The task is to find the biaxial strain in the (110) plane at which the refractive index at 193 nm of TaFePb2O6 (P4/mmm) reaches 2.15, within 0.01, using r2SCAN calculations in VASP 6.6.1. Only the settings -3.6, -2.4, -1.2 and 0 % were available for the runs.

With the setting at 0 %, the first result is 2.06.

A value below the target came from the very first run, which used an extreme setting. Only the settings on the opposite side are left, and -1.2 % is tried next, giving 2.12.

Moving in the right direction but falling short, the search continues at -2.4 %, which gives 2.16.

This is within the tolerance, and the search ends after three runs.

Exactly 2.15 would, by interpolation between the runs, correspond to about -2.10 %.